**Finding the strain along [001] under uniaxial stress at which Ba3HfTi2O9 (Amm2) reaches a target density**

For Ba3HfTi2O9 (Amm2), where does the density hit 6.84 g/cm³, to within 0.01 g/cm³, as we vary the strain along [001] under uniaxial stress? We find out with PBEsol in VASP. Keep in mind, though, that runs are possible at -2.4, -1.2, 0, +1.2 and +2.4 % and nowhere in between.

Our opening run at 0 % yields 6.89 g/cm³. The value so far is too high, and since stretching a crystal usually lowers its density, the next setting to try is +2.4 %, which gives 6.79 g/cm³. Following a straight line through the last two results lands us near +1.2 %. Running at the closest setting, +1.2 %, we get 6.84 g/cm³. That is within the tolerance of the target, so the search stops here.